Calculations at the RPBE level with the unnamed code were used to find the biaxial strain in the (001) plane for which the band gap of NbVO5 (Cm) equals 1.910 eV to within 0.007 eV. All calculations were performed on geometries previously relaxed with r2SCAN. The available settings are restricted to -3.6, -2.4, -1.2 and 0 %.

The first calculation, performed at 0 %, yielded 1.831 eV. The first run was performed at an end of the range of settings and fell short of the target. The remaining candidates therefore lay on one side only, and the calculation was repeated with -2.4 %, giving 1.944 eV.

A linear estimate from the previous two runs suggests -1.7 %. Accordingly, -1.2 % was chosen as the nearest available setting, yielding 1.914 eV. The deviation from the target of 1.910 eV is smaller than the tolerance, and the search was stopped at this point.